**Finding the pressure at which ZnAlGaSe4 (I-4) has the wanted birefringence**

We want to find the pressure at which the birefringence of ZnAlGaSe4 (I-4) comes to 0.019, to within 0.001, using PBEsol calculations in the unnamed plane-wave code. The calculations can be done at 0, 0.5, 1 and 2 GPa and at no other settings.

A first run at 0 GPa yields 0.026. The first run already used the setting at the end of the range, and its value came out too high. Only settings on one side remain, so the next run used 1 GPa, which gave 0.019. That result falls inside the tolerance, and the search ends after two runs.